This section determines the biaxial strain in the (0001) plane required for InAs (wurtzite) to reach a maximum zone-centre phonon frequency without LO shift of 241.2 cm⁻¹ within 0.8 cm⁻¹. All runs were performed in tblite at the GFN1-xTB level. Runs can be carried out at -2, -1, 0, +1 and +2 % and at no other settings.

An initial calculation at 0 % resulted in 232.4 cm⁻¹. A value below the target was obtained, and one run alone gives no direction, so +1 % was tried next, with the result 228.4 cm⁻¹.

A linear estimate from the last two results places the target near −2.2 %. The closest available setting is −2 %, which gave 241.0 cm⁻¹. With this result inside the tolerance, the search was concluded after three runs.

The runs are summarised below in chronological order.

| strain (%) | max. phonon at Γ, no LO shift (cm⁻¹) |
|---|---|
| 0 | 232.4 |
| 1 | 228.4 |
| −2 | 241.0 |